Which of the 11 crystals with the fluorite structure reaches a maximum zone-centre phonon frequency without LO shift of 332.27 cm⁻¹, within 10.00 cm⁻¹? To answer this, revPBE calculations in GPAW 26.7.0 are run for one candidate at a time. The table below lists the mean nearest-neighbour distance for each candidate, taken from earlier calculations.

```
candidate  mean nearest-neighbour distance (Å)
SrF2                                      2.57
CaF2                                      2.42
SnO2                                      2.23
HfO2                                      2.22
CeO2                                      2.38
BaF2                                      2.75
RuSi2                                     2.47
CoSi2                                     2.34
MgF2                                      2.19
ZrO2                                      2.22
CdF2                                      2.40
```

Earlier results for crystals with the fluorite structure show that those with a larger mean nearest-neighbour distance mostly have a lower maximum zone-centre phonon frequency without LO shift, and this guides the choice.

For ZrO2, the first candidate, the maximum zone-centre phonon frequency without LO shift comes out as 546.87 cm⁻¹.

The value lies above the target, so the search turns to a larger mean nearest-neighbour distance and takes SrF2, at 2.57 Å. This gives 259.50 cm⁻¹.

The last two results, joined by a straight line, point to a mean nearest-neighbour distance near 2.48 Å. Next is RuSi2, whose mean nearest-neighbour distance of 2.47 Å is closest, and it gives 244.01 cm⁻¹.

Against the rule of thumb, RuSi2 takes the result further from the target. The mean nearest-neighbour distance alone does not decide, and the search goes on. Since the result is below the target, the next candidate has a smaller mean nearest-neighbour distance. The choice is CoSi2 (2.34 Å), which gives 327.86 cm⁻¹.

Thus the crystal being looked for is found after four runs.